At which biaxial strain in the (001) plane does the in-plane stress of ScTaPb2O6 (Amm2) come to 5.2 GPa, within 0.6 GPa? We answer this with r2SCAN runs in the unnamed plane-wave code. We can run the calculations only at -2, -1, +1 and +2 %.

First run at +1 %: 2.7 GPa.

We know that more stretching needs more tensile stress. With the value too low, the next setting is +2 %, and it returns 5.1 GPa.

That lies close enough to 5.2 GPa, and the search ends after two runs.